The pressure is sought at which CuAg2Sn (Pmm2) has a density of 10.08 g/cm³ within 0.07 g/cm³. Each run is a PBE calculation in SIESTA 5.4.2. Settings other than 0, 5, 10, 15 and 20 GPa are not available.

At 0 GPa, the first result is 9.27 g/cm³. The current value is too low. It is known that pressure raises the density, so the search moves to 5 GPa and obtains 9.71 g/cm³. The last two runs, joined by a straight line, reach the target at about 9.2 GPa. The run at 10 GPa, the nearest setting, yields 10.08 g/cm³. The result is within the tolerance, so the search stops here, after three runs.